Which pressure gives TiNb4N5 (C2/m) a lattice parameter c of 7.478 Å, within 0.004 Å? To find out, we ran PBEsol calculations in SIESTA at several settings. Only the settings 0, 3, 6 and 12 GPa were available for the runs.

The initial setting is 6 GPa, and it gives 7.519 Å.

Because pressure usually shortens the lattice parameters, a result that is too high tells us which side of the range to try next. We therefore choose 12 GPa and obtain 7.478 Å. This is within the tolerance of the target, so the search ends here.